The aim is to find the pressure at which GaAlAs2 (R3m) has a minimum direct gap of 1.715 eV, to within 0.009 eV. Each trial setting is calculated with GLLB-SC using GPAW 26.7.0. Before these calculations, all structures were relaxed with a different method, r2SCAN. Runs are available at 0, 0.5, 1, 1.5 and 2 GPa and at no other settings.

Starting at 0 GPa, we get a result of 1.554 eV. With the starting setting at the edge of what is available and its result below the target, the search can only proceed in one direction. It moves to 1 GPa, where the calculation returns 1.651 eV. Fitting a straight line through the last two runs, we expect the target near 1.66 GPa. The closest setting available is 1.5 GPa, and there the result is 1.696 eV. The last step went the right way but not far enough, so the next run is at 2 GPa, further on. It gives 1.740 eV. We therefore have to stop without a setting that meets the target. The results for 1.5 GPa and 2 GPa bracket the target of 1.715 eV, but both miss the tolerance. 1.5 GPa comes closest, giving 1.696 eV. A straight line between the two results crosses the target at about 1.72 GPa.